### A search over the biaxial strain in its plane for a chosen film height of GeSnSe2 (single layer)

This search aims to find the biaxial strain in its plane at which GeSnSe2 (single layer) attains a film height of 8.09 Å, to within 0.01 Å, using LDA calculations in GPAW 26.7.0. Because the runs could be performed only at 0, +1.5, +3 and +4.5 %, the search for the wanted value is restricted to these settings.

A first calculation at 0 % gives 8.20 Å. With the first run at a limit of the range and its value too high, the search could move in one direction only. It turned next to +1.5 %, and the result was 8.15 Å. From the last two runs, a linear estimate puts the target at roughly +3.3 %. At +3 %, the closest setting available, the result is 8.09 Å. That is close enough to the target of 8.09 Å, and the search is complete after three runs.